## Minimum direct gap of Si (diamond) as a function of thickness of a hydrogen-capped film with (111) faces

Target: a minimum direct gap of 2.064 eV ± 0.020 eV for Si (diamond). Parameter varied: thickness of a hydrogen-capped film with (111) faces. Method: r2SCAN, VASP 6.6.1. The available settings are limited to 6.3, 9.4, 12.6 and 15.7 Å, and each run uses one of these.

The first run is made at 9.4 Å and gives 2.140 eV. This is too high. As the direction is not yet known, a second run is made at 12.6 Å, giving 2.053 eV. The result agrees with the target of 2.064 eV to within the tolerance, so the search is complete after two runs.